At which biaxial strain in the (11-20) plane does the mean nearest-neighbour distance of LaYO3 (P3m1) come to 2.3223 Å, within 0.0020 Å? Calculations with PBE in VASP 6.6.1 are used to answer this. Calculations are available only at the following settings: -3.6, -2.4, -1.2 and 0 %.

At 0 %, the first run yields 2.3334 Å. It is known that stretching a crystal usually moves its atoms apart. With the current value too high, the next run therefore uses -1.2 % and returns 2.3234 Å. As this falls within the tolerance, the search is complete.